This brief looks among 12 films with (10-11) faces for one with an ionisation energy of 7.801 eV, with a tolerance of 0.200 eV. Runs use PBEsol in VASP 6.6.1, one candidate at a time.

The table below lists the band gap of every candidate, taken from earlier calculations.

```
candidate,crystal structure,film,band gap (eV)
Ga2O3(10-11),R-3c,4.1 Å,2.287
NaNbO3(10-11),R-3,17.7 Å,3.855
CdTiO3(10-11),R-3,8.7 Å,2.673
Ga2Se3(10-11),R-3c,8.0 Å,0.745
TiO2(10-11),P3_221,7.8 Å,3.414
Li2ZrN2(10-11),P-3m1,5.0 Å,1.580
Ag6TeO6(10-11),R-3,10.0 Å,0.232
SiGe3(10-11),R-3m,"6.8 Å, H-capped",1.194
CaZn2Sb2(10-11),P-3m1,13.6 Å,0.234
BeF2(10-11),P6_222,10.0 Å,6.145
Rb2CO3(10-11),P6_3/mcm,6.1 Å,2.499
SiSn(10-11),R-3m,"3.6 Å, H-capped",1.476
```

I rely on a trend from earlier results for films with (10-11) faces: those whose band gap is larger mostly have an ionisation energy that is higher.

My first run is for CdTiO3(10-11). The ionisation energy is 6.210 eV. The result is below the target. Next is TiO2(10-11), whose band gap is larger at 3.414 eV. It gives 7.916 eV. It matches the target of 7.801 eV, and I stop after two runs.